The pressure required for the volume per atom of AlGaBN3 (P3m1) to reach 8.897 Å³, within a tolerance of 0.020 Å³, is located by a series of PET-MAD-S 1.6 runs in UPET. Runs could be performed at 0, 3, 6, 9 and 12 GPa only.

The first run, at 6 GPa, gives 9.010 Å³. Because pressure lowers the volume per atom and the current value was too high, 9 GPa was chosen for the next run, giving 8.907 Å³. With this value, the target of 8.897 Å³ is reached within the tolerance after two runs, and the search was stopped.